Task: find the strain along [001] under uniaxial stress at which the mean nearest-neighbour distance of Ge3SnO8 (C2/m) reaches 1.8936 Å, within 0.0005 Å. Calculations with rigid-ion Morse in LAMMPS 22 Jul 2025. Runs are available only at -1, -0.5, 0, +0.5 and +1 %.

At 0 %: 1.8979 Å.

The result is too high, and stretching a crystal usually moves its atoms apart. That points to −1 %, which was run next and gives 1.8933 Å.

The result is close enough to 1.8936 Å. Search ends.